**Finding a target shear modulus among crystals that contain nitrogen**

This section looks for a shear modulus of 22 GPa, within 5 GPa, among 11 crystals that contain nitrogen. We compute the shear modulus of each candidate separately, with rev-vdW-DF2 in CP2K. The formation energy of each candidate is known from earlier calculations. The values are listed below.

| candidate | structure | formation energy (eV/atom) |
|---|---|---|
| Si3N4 | I-43d | −1.13 |
| ScInN2 | P3m1 | −0.90 |
| WN | wurtzite | −0.32 |
| Au3N | ReO3 type | 0.89 |
| ScNbBr2N2 | P-6m2 | −0.96 |
| Sn3N4 | I-43d | 0.31 |
| TiNbN2 | P4/mmm | −1.58 |
| ZrN | rock salt | −1.96 |
| LiCSN | R3m | −0.42 |
| YAlN2 | R-3m | −1.49 |
| TaNbN | P4/nmm | −0.91 |

In earlier results for crystals that contain nitrogen, the formation energy and the shear modulus mostly move in opposite directions. A higher formation energy thus points to a lower shear modulus. This guides the choice.

For ZrN, the first candidate, the shear modulus is 156 GPa. This is too high. So a crystal with a higher formation energy is next: Sn3N4, with a formation energy of 0.31 eV/atom. It gives 47 GPa. A straight line through the last two results puts the target at a formation energy of about 0.83 eV/atom. Of the crystals left, Au3N comes nearest, with 0.89 eV/atom. It gives 19 GPa. This meets the target of 22 GPa, so the search ends here.